For GeBiSbTe4 (R3m), the biaxial strain in the (0001) plane is varied until the volume per atom is within 0.02 Å³ of 30.08 Å³. The runs use LDA in CP2K. No runs can be made at settings other than -1.5, -1, -0.5 and 0 %.

The initial run is at 0 %. It gives 30.37 Å³.

The last result is too high. Given that stretching a crystal usually gives it more volume, the search moves to −1 %. This setting yields 30.08 Å³. This meets the target within the tolerance. The search ends after two runs.